The task is to locate the biaxial strain in the (010) plane at which MgW (Cmmm) reaches a volume per atom of 16.433 Å³, with a tolerance of 0.030 Å³. Calculations were done with PET-OMat-S in UPET. Only the following settings can be checked: -3, -2, -1 and 0 %.

Run 1 was made at 0 % and gave 17.110 Å³. So far the value is too high, and stretching a crystal usually gives it more volume. On that basis -1 % is next. Outcome: 16.891 Å³. The next setting comes from a straight line through the last two runs, which hits the target at roughly -3.1 %. Nearest available is -3 %, with 16.433 Å³. That is within tolerance of the target, so the search stops here.